The question was which of these 11 crystals of three elements has a minimum direct gap of 4.860 eV, give or take 0.300 eV. I ran the candidates one by one with mBJ in VASP. Before these runs, the structures were relaxed with a different method, PBEsol. The mean atomic mass is already known for every candidate. Here it is:

| candidate | structure | mean atomic mass (u) |
|---|---|---|
| YScO3 | R3c | 36.37 |
| Y2Si2O7 | P2_1/m | 31.45 |
| BC2N | P222_1 | 12.21 |
| YTaO4 | I4_1/amd | 55.64 |
| NiCO3 | R-3c | 23.74 |
| NbSbO4 | Cmmm | 46.44 |
| CsReO4 | I4_1/amd | 63.85 |
| Pb7Se5S2 | C2/m | 136.38 |
| Si2CO6 | C2 | 18.24 |
| AgAu7O4 | P2/m | 129.22 |
| BaIF | P4/nmm | 94.41 |

Earlier results for crystals of three elements show that those with a higher mean atomic mass mostly have a smaller minimum direct gap. I used that to pick the next candidate.

I started with YScO3, which gave 5.880 eV. The result was above the target. So I went to a higher mean atomic mass and chose YTaO4 (55.64 u). That gave 5.830 eV. Too high. Next was CsReO4, with a higher mean atomic mass of 63.85 u. The result was 4.999 eV. CsReO4 hits the target at 4.999 eV, after three runs.